Target: a longitudinal speed of sound of 7.5 km/s ± 0.1 km/s, sought among 10 crystals of space group F-43m. Each candidate is a separate MACE-MPA-0 calculation in MACE 0.3.16.

Known values of mean atomic mass for all candidates:

```
candidate	mean atomic mass (u)
TiAlCuRh	60
TiAlFeCo	47
Al4CoCuO8	26
SiPb6O8	93
FeCo4CuS8	44
BaNaNbSnO6	47
TiNbCo4	63
ZnAl4CdO8	30
TiSiO4	23
TiAlCo4	52
```

Among crystals of space group F-43m, a higher mean atomic mass has mostly gone with a lower longitudinal speed of sound in earlier results. The search used this as a guide.

1. First candidate: FeCo4CuS8, 6.5 km/s.
2. As the result falls short of the target, the next candidate has a lower mean atomic mass. ZnAl4CdO8 (30 u) yields 7.6 km/s.

The result lies within the tolerance, which makes this the crystal being looked for.